Adjustment of strain along [0001] under uniaxial stress to set the c-axis product of resistivity and mean free path of Cd (hcp)

For Cd (hcp), the strain along [0001] under uniaxial stress is adjusted until the calculated c-axis product of resistivity and mean free path lies within 0.03 ×10⁻¹⁶ Ω m² of 11.59 ×10⁻¹⁶ Ω m². All runs use PBEsol in Quantum ESPRESSO. The set of permitted settings is restricted to -0.8, 0, +0.8 and +1.6 %.

A first calculation at +1.6 % returns 11.98 ×10⁻¹⁶ Ω m².
With 0 %, the next run gives 11.60 ×10⁻¹⁶ Ω m². This setting was chosen because the first run, made at the outermost available setting, gave a value above the target, which leaves settings on one side only.
With this result the target of 11.59 ×10⁻¹⁶ Ω m² is reached within the tolerance, and the search stops.